**Selecting from crystals of space group P6_3/mmc on the basis of formation energy**

The aim is to identify, from 16 crystals of space group P6_3/mmc, a crystal whose formation energy equals -2.456 eV/atom with a tolerance of 0.100 eV/atom. Candidates are calculated one after another with PBE+U in VASP. The mean atomic mass, already known for every candidate, is listed below.

```
candidate,mean atomic mass (u)
EuIn4Pt4,154.6
Ba3Eu3Bi2C2,131.0
ScZn2CrO5,34.2
Mn2CrGaO5,34.6
GdPd9P5,84.7
Eu4Al2Si3,82.9
Gd3Mg2Tl2,132.7
Gd10CoSn3,142.0
Ba3NiOs2O9,66.3
Rb3MgMn2F9,37.4
Gd2DyNi7C2,76.0
Cs2KNi2F9,42.4
CsK2Co2F9,35.7
CsRb2Cr2F9,41.3
Ba3CoIr2O9,66.6
Cs3MnNi2F9,49.5
```

In the case of crystals of space group P6_3/mmc, earlier work shows that a higher mean atomic mass is largely associated with a higher formation energy, and the search is steered accordingly.

The search starts with Eu4Al2Si3, yielding -0.248 eV/atom.

Since the result lies above the target, the next candidate should have a lower mean atomic mass. The choice is ScZn2CrO5 (34.2 u), giving -2.437 eV/atom.

This crystal therefore meets the criterion of -2.456 eV/atom, and the search concludes after two runs.